Selecting from crystals that contain cobalt a crystal with a chosen density

We now seek, among 11 crystals that contain cobalt, a crystal with a density of 9.1 g/cm³, allowing 0.1 g/cm³. The density is obtained with N12 in VASP 6.6.1 for one candidate after another. What we know in advance is the mean atomic mass of each candidate, shown in the table below.

\begin{tabular}{lrr}
\hline
candidate & structure & mean atomic mass (u) \\
\hline
Co3NiSi3Ge & R3 & 49 \\
HfCo2Ge2 & I4/mmm & 88 \\
Hf2Co4SiGe3 & Amm2 & 84 \\
Co3PdSi3Ge & R3 & 55 \\
HfCo2SiGe & Cmcm & 79 \\
Al5CoRu4 & P4/mmm & 60 \\
Co3IrSi3Ge & R3 & 66 \\
In2Co & I4/mcm & 96 \\
Hf2Co4Si3Ge & Amm2 & 75 \\
CoSi & P2\_13 & 44 \\
HfCo2Si2 & I4/mmm & 71 \\
\hline
\end{tabular}

The choice is guided by what earlier results show for crystals that contain cobalt: a higher mean atomic mass usually comes with a higher density.

1. The first candidate is Co3PdSi3Ge, whose density comes out as 7.7 g/cm³.
2. This is too low, so the next candidate should have a higher mean atomic mass: Hf2Co4Si3Ge, with a mean atomic mass of 75 u. It gives 9.4 g/cm³.
3. A straight line through the last two results puts the target at a mean atomic mass of about 71 u. Of the remaining candidates, HfCo2Si2 comes nearest, at 71 u, and it gives 9.0 g/cm³.

This crystal satisfies the search, which ends here after three runs.